In this example we had 12 crystals of space group Imm2 and wanted to find one with a longitudinal speed of sound of 2.555 km/s, within 0.100 km/s. We calculated the longitudinal speed of sound with PET-MAD-S 1.6 in UPET, one candidate at a time.

The table below lists the mean atomic mass of each candidate, which was already known before the search.

| candidate | mean atomic mass (u) |
|---|---|
| MgZn2SeS2 | 49.69 |
| Mg3Te2Se | 67.85 |
| GaInTeS2 | 75.25 |
| Ga3In2Sb5 | 104.76 |
| TaNbCN | 74.97 |
| Ga3SbAsP | 72.80 |
| Si5Ge2C3 | 32.17 |
| GeSn5C4 | 71.42 |
| PdPtBr8 | 94.07 |
| In5Sb3P2 | 100.13 |
| Al2In3P5 | 55.33 |
| Ga5P4N | 48.65 |

Among crystals of space group Imm2, a higher mean atomic mass had mostly gone together with a lower longitudinal speed of sound in earlier results. This pattern helped us decide which candidate to try.

The search started with MgZn2SeS2. The calculation gave 5.135 km/s.

We were above the target. Following the rule of thumb, we tried PdPtBr8, whose mean atomic mass of 94.07 u is higher. The result was 2.540 km/s.

Since this matched the target of 2.555 km/s closely enough, we had found the crystal we wanted.